Here's the question. At what biaxial strain in the (0001) plane does the volume per atom of Au5Sb (R32) reach 18.431 Å³, within 0.020 Å³? We answer it with PBEsol calculations in GPAW. The choices are -1.6, -0.8, 0, +0.8 and +1.6 %. Those are the only settings we can run.

At +1.6 %, the result is 18.533 Å³. That's our starting point. Our value is too high. Because stretching a crystal usually gives it more volume, the next step is +0.8 %. It gives 18.430 Å³. That is within the tolerance. We stop here.